### Search over pressure for the Grüneisen parameter of SiGe (zinc blende)

The question was at which pressure the Grüneisen parameter of SiGe (zinc blende) reached 0.495, within 0.010. It was answered with PBEsol calculations in VASP 6.6.1. Runs were available for 0, 1.5, 3, 4.5 and 6 GPa, and only for these.

A first run was made at 0 GPa. It gave 0.597. The value from the first run was too high. That run had used an extreme setting, so all remaining settings lay on one side of it, and 3 GPa came next, giving 0.495. Since this met the target within the tolerance, the search was complete after two runs.